### What pressure gives CrB2 (P6/mmm) the maximum atomic spin moment we want?

We want the pressure at which CrB2 (P6/mmm) has a maximum atomic spin moment of 0.85 μB, to within 0.01 μB, and we find it with PBEsol calculations in FLEUR MaX-R8.1. Before these calculations, the structures had been relaxed with PBE. Only 0, 4, 8 and 16 GPa are available as settings for the runs.

We start at 0 GPa and get 0.95 μB.

The opening run sat at one end of the range of settings, and its value was too high. With only one direction left to explore, we move to 4 GPa, which produces 0.84 μB.

This meets the target of 0.85 μB within the tolerance, so no further runs are needed. In all, the search took two runs.